The task is to find the biaxial strain in the (10-10) plane that gives MgCdSeS (P3m1) a mean nearest-neighbour distance of 2.542 Å within 0.002 Å. Each run is a PBE calculation in VASP. Runs are restricted to the following settings: -2.4, -1.6, -0.8 and 0 %.

I started at −2.4 %, which gives 2.529 Å. So far the value is too low. The next setting follows from the fact that stretching a crystal usually moves its atoms apart, which points to −1.6 %. Its result is 2.537 Å.

Drawing a straight line through the last two results gives roughly −1.10 %. The next run is at −0.8 %, the nearest available setting, and gives 2.545 Å. No available setting hits 2.542 Å within the tolerance. The target falls between −1.6 % and −0.8 %, and of these −0.8 % comes closest with 2.545 Å. Linear interpolation between them puts the target at roughly −1.10 %.

The table below lists every run from the steps above in chronological order.

<table>
<tr><th>strain (%)</th><th>mean nearest-neighbour distance (Å)</th></tr>
<tr><td>−2.4</td><td>2.529</td></tr>
<tr><td>−1.6</td><td>2.537</td></tr>
<tr><td>−0.8</td><td>2.545</td></tr>
</table>